## Screening crystals of space group C2 that contain oxygen for a target minimum direct gap

The task is to find which of 13 crystals of space group C2 that contain oxygen has a minimum direct gap of 3.814 eV, within 0.200 eV. The minimum direct gap is calculated for one candidate at a time with r2SCAN in VASP 6.6.1.

For each candidate, the formation energy is already known from earlier calculations:

| candidate | formation energy (eV/atom) |
|---|---|
| Cu5Au3O4 | -0.33 |
| LaYTa2O8 | -3.57 |
| SiO2 | -2.99 |
| TaNbAl2O8 | -3.13 |
| TiC3O8 | -1.50 |
| Li3Cu5O4 | -1.03 |
| Si3C2O10 | -2.16 |
| MgGe3O7 | -2.04 |
| Cu5Ag3O4 | -0.41 |
| Sc2TaNbO8 | -3.42 |
| Y2TaNbO8 | -3.56 |
| SnC3O8 | -1.10 |
| La2TaNbO8 | -3.53 |

Earlier results for crystals of space group C2 that contain oxygen show that those with a higher formation energy mostly have a smaller minimum direct gap. The search uses this to choose the next candidate. First calculated is Cu5Ag3O4. Its minimum direct gap comes out as 0.548 eV. Since the value is below the target, a crystal with a lower formation energy is chosen next. This is Si3C2O10, at -2.16 eV/atom, and it gives 6.924 eV. Linear estimate from the last two results: a formation energy of about -1.31 eV/atom. Nearest candidate left: TiC3O8, with -1.50 eV/atom, giving 2.957 eV. To raise the result, the search moves to a lower formation energy, choosing MgGe3O7 (-2.04 eV/atom). Its result is 3.745 eV. This crystal meets the target of 3.814 eV, found after four runs.